Among 13 crystals that contain arsenic, the target is an effective hole mass of 2.425 mₑ to within 0.010 mₑ. Calculations use TASK in VASP 6.6.1 and treat one candidate at a time. Before the property calculations, each structure was relaxed with r2SCAN. For each candidate, the minimum direct gap is known from earlier calculations:

| candidate | minimum direct gap (eV) |
|---|---|
| In6AsN5 (P31m) | 0.3 |
| Ga7As3P4 (R3m) | 1.9 |
| B4AsP3 (R3m) | 3.1 |
| Na3AsS4 (I-42m) | 3.4 |
| Al5As2PN2 (R3m) | 0.4 |
| Al3SbAs2 (I-4m2) | 2.3 |
| Al7As3P4 (R3m) | 3.1 |
| AlGa4In3As8 (Pm) | 0.8 |
| Al3As2P (I-4m2) | 2.8 |
| AlGaSbAs (P3m1) | 0.4 |
| AlIn5As2P4 (P3m1) | 0.8 |
| Al5Ga3Sb4As4 (Cm) | 0.7 |
| AlIn5As3P3 (P3m1) | 1.4 |

Among crystals that contain arsenic, a larger minimum direct gap has mostly gone with a larger effective hole mass in earlier results, and the search uses this as a guide. Candidate 1, AlGaSbAs, yields 0.207 mₑ. Since the value is below the target, the next candidate has a larger minimum direct gap: Na3AsS4 at 3.4 eV, giving 2.426 mₑ. The target of 2.425 mₑ is reached with Na3AsS4, at 2.426 mₑ, after two runs.